Here I look among 12 crystals that contain silicon for one with a formation energy of 0.49 eV/atom within 0.10 eV/atom, calculating each candidate in turn with PBEsol in ABINIT. I start from the mean nearest-neighbour distances found in earlier calculations, listed here for each candidate.

| candidate | structure | mean nearest-neighbour distance (Å) |
|---|---|---|
| ScNbSiGeO8 | I-4m2 | 1.75 |
| NaSi | rock salt | 2.89 |
| SiO2 | P6_222 | 1.61 |
| ScNbSi2O8 | I-4m2 | 1.70 |
| SiC | NiAs type | 2.03 |
| Ta2NbSiC2 | I4mm | 2.25 |
| SiPb | I-4m2 | 2.86 |
| HfSi2GeO8 | I-4m2 | 1.70 |
| CaSi2 | I4_1/amd | 2.55 |
| HfSiO4 | I4_1/amd | 1.71 |
| SiSnS4 | I-4 | 2.18 |
| Sr6Si2SO | C2/m | 2.69 |

Earlier results for crystals that contain silicon show that those with a larger mean nearest-neighbour distance mostly have a higher formation energy. I use this to choose the next candidate. First I calculate ScNbSiGeO8: −2.67 eV/atom. To bring the value up I need a larger mean nearest-neighbour distance, so I calculate Sr6Si2SO (2.69 Å) and find −1.16 eV/atom. Since that falls short, I pick NaSi, with the larger mean nearest-neighbour distance of 2.89 Å. Its result is 0.94 eV/atom. I draw a straight line through the last two results. It meets the target at a mean nearest-neighbour distance near 2.85 Å, so I take SiPb, with 2.86 Å, and get 0.51 eV/atom. The result is within the tolerance, so this is the crystal I wanted.